To find where the mean nearest-neighbour distance of GaInSeS (P3m1) comes to 2.531 Å, within 0.002 Å, we vary the biaxial strain in the (0001) plane and calculate each setting with PBE+D3(BJ) in GPAW 26.7.0. Only the settings -3, -1.5, 0, +1.5 and +3 % are available for calculation.

Starting at 0 %, we get 2.505 Å. The value so far is too low. Since stretching a crystal usually moves its atoms apart, the next run moves to +1.5 %, which gives 2.517 Å. A linear estimate places the target around +3.3 %. We take the nearest setting, +3 %, and obtain 2.530 Å. This one is within the tolerance, and the search finishes.

For reference, the table gathers all of these runs in the order they happened.

| strain (%) | mean nearest-neighbour distance (Å) |
|---|---|
| 0 | 2.505 |
| 1.5 | 2.517 |
| 3 | 2.530 |